Search among crystals of space group F-43m that contain selenium for a target bulk modulus

Among 8 crystals of space group F-43m that contain selenium, a crystal is sought whose bulk modulus is 67 GPa, within 1 GPa. Each candidate is calculated in turn with PET-OMat-S, using UPET 0.3.1.

Values of formation energy from prior calculations are available for all candidates:

```
candidate   formation energy (eV/atom)
Sc4MnZnSe8                      −1.372
LiScCo4Se8                      −0.541
MgCr4CuSe8                      −0.602
MnAl4HgSe8                      −0.680
MgSc4ZnSe8                      −1.485
VAl4HgSe8                       −0.640
LiInCo4Se8                      −0.416
AlMo4Se8                        −0.650
```

The choice is guided by earlier results for crystals of space group F-43m that contain selenium: in these, a higher formation energy mostly accompanies a higher bulk modulus. The search begins with VAl4HgSe8. Its bulk modulus is calculated as 64 GPa. The result falls short of the target, so the search turns to a higher formation energy. With LiScCo4Se8, whose formation energy is −0.541 eV/atom, the value is 70 GPa. Drawing a straight line through the two latest results gives a formation energy of about −0.591 eV/atom. MgCr4CuSe8, with −0.602 eV/atom, is closest among those left and yields 68 GPa. With the target at 67 GPa, this result is close enough, and the search concludes with this crystal.